**Choosing the biaxial strain in the (0001) plane to tune the mean nearest-neighbour distance of VMoN2 (P-6m2)**

Question: which biaxial strain in the (0001) plane gives VMoN2 (P-6m2) a mean nearest-neighbour distance of 2.0963 Å, to within 0.0010 Å? Runs with SIESTA 5.4.2 at the LDA level settle it. The possible settings are -1, 0, +1 and +2 %, and no others.

Starting at -1 %, we obtain 2.0721 Å. The value so far is too low. Since stretching a crystal usually moves its atoms apart, the next setting is 0 %, which gives 2.0798 Å. From a straight line through the last two runs, the estimate is +2.1 %. The run at +2 %, nearest to it, gives 2.0964 Å. That is within tolerance, so no further run is needed. The search took three runs.